Tuning the mean nearest-neighbour distance of HfW2MoN4 (P-3m1) by biaxial strain in the (11-20) plane

Target: mean nearest-neighbour distance of 2.21 Å for HfW2MoN4 (P-3m1), within 0.01 Å. Setting to vary: biaxial strain in the (11-20) plane. Calculations with PBEsol in VASP. We can compute at -1.2, 0, +1.2 and +2.4 % and at no other settings.

Started at −1.2 %. Result: 2.17 Å. +1.2 % is next, because stretching a crystal usually moves its atoms apart and the value so far is too low. It gives 2.19 Å. Right direction, not far enough. Next: +2.4 %. It gives 2.21 Å. This meets the target of 2.21 Å. Done after three runs.

Run list, oldest first:

| strain (%) | mean nearest-neighbour distance (Å) |
|---|---|
| −1.2 | 2.17 |
| 1.2 | 2.19 |
| 2.4 | 2.21 |